Among 12 crystals that contain aluminium, we are looking for one with an effective hole mass of 0.550 mₑ, within 0.050 mₑ. We compute the effective hole mass for one crystal after another, using LDA in CP2K 2026.2. These calculations use structures that were relaxed with a different method, PBEsol. We start from what earlier calculations tell us about the minimum direct gap of each candidate:

```
candidate          minimum direct gap (eV)
ScAlInN3 (Imm2)                        2.0
Na5AlSe2S2 (P2_1)                      2.2
ScAl2B2N5 (R3m)                        2.7
LaAlO3 (Imma)                          3.7
Al3In2P5 (R3m)                         1.4
Al4Sb3As (Cm)                          0.8
Al6GaInN8 (Pm)                         2.6
YAlO3 (Imma)                           4.3
Al4InAs2P3 (Imm2)                      1.3
AlGa4BN6 (P3m1)                        2.5
Al5Ga2N7 (R3m)                         3.1
Al2GaP3 (C222)                         1.5
```

Earlier results give a useful rule for crystals that contain aluminium: where the minimum direct gap is larger, the effective hole mass is mostly larger as well. We let this guide the choice.

Our first choice is Al5Ga2N7, and we get 0.800 mₑ. Too high. Al6GaInN8, whose minimum direct gap is 2.6 eV, is smaller in minimum direct gap and gives 0.880 mₑ. With Al6GaInN8 we actually got further from the target, which the rule of thumb didn't predict. Clearly the minimum direct gap doesn't decide everything. We need a smaller minimum direct gap and take ScAlInN3, with 2.0 eV. It returns 0.525 mₑ. This result is close enough to 0.550 mₑ, which makes it the crystal we were after.